Which of 11 crystals of space group I4_1/a has a mean nearest-neighbour distance of 1.8093 Å, within 0.0070 Å? To answer this, we run PBEsol calculations in VASP, one candidate at a time.

The table below lists the known mean atomic mass of each candidate.

```
candidate,mean atomic mass (u)
CaSO4,22.69
ScAsO4,30.65
MgNi2O4,29.38
CaSeO4,30.51
Li4HN,7.13
CaMn2O4,30.56
ScVO4,26.65
In4Au,131.25
YNbO4,40.97
ScNbO4,33.64
LaNbO4,49.30
```

The choice follows a trend from earlier results. In crystals of space group I4_1/a, the mean nearest-neighbour distance is mostly larger when the mean atomic mass is higher. We start with LaNbO4, whose mean nearest-neighbour distance comes out at 1.9692 Å. With the result above the target, we turn to a lower mean atomic mass. The candidate ScNbO4 has a mean atomic mass of 33.64 u and gives 1.9302 Å. To bring the result down, we look for a crystal with a lower mean atomic mass. CaSO4, at 22.69 u, gives 1.6463 Å. Drawing a straight line through the last two points, we find the target at a mean atomic mass of roughly 28.98 u. We choose MgNi2O4, whose mean atomic mass of 29.38 u lies closest, and obtain 1.8857 Å. Because the result is too high, we move to a lower mean atomic mass and choose ScVO4 (26.65 u). Its result is 1.8069 Å. The search stops here, after five runs, because this crystal meets the target closely enough.